Which of 12 films with (11-20) faces has an ionisation energy of 4.689 eV, within 0.050 eV? The ionisation energy is calculated with AM05 in SIESTA, one candidate at a time. All calculations used structures previously relaxed with PBE. Values of band gap, known from earlier calculations, are as follows for each candidate.

```
candidate          crystal structure    film  band gap (eV)
Al3AsP2(11-20)                  P3m1   5.9 Å            0.3
CsMgCl3(11-20)              P6_3/mmc  14.9 Å            5.0
Al2InSb3(11-20)                 P3m1   9.0 Å            0.9
Ga3SbAs2(11-20)                 P3m1   6.3 Å            0.3
Ga2InSbAs2(11-20)               P3m1   6.4 Å            0.5
TiSi3C4(11-20)                  P3m1   6.3 Å            1.0
AlAuO2(11-20)               P6_3/mmc   5.9 Å            1.2
AlGa2InAs4(11-20)                R3m   8.3 Å            1.2
Al2GaP3(11-20)                  P3m1   3.9 Å            2.1
In5AsP4(11-20)                   R3m   8.5 Å            1.3
Cd4SeS3(11-20)                  P3m1   6.4 Å            2.1
Li3LaSeC(11-20)                 P3m1  10.1 Å            1.2
```

For films with (11-20) faces, earlier results indicate that a larger band gap mostly goes with a higher ionisation energy. The search uses this relation.

First, Al2GaP3(11-20) is calculated, with an ionisation energy of 5.686 eV. The value is too high. Moving to a smaller band gap, we calculate Al2InSb3(11-20), whose band gap is 0.9 eV, and obtain 4.620 eV. Linear estimate from the last two results: the target should lie at a band gap near 1.0 eV. The closest remaining candidate is TiSi3C4(11-20), with 1.0 eV. Its result is 4.678 eV. The search ends here after three runs: this crystal meets the target.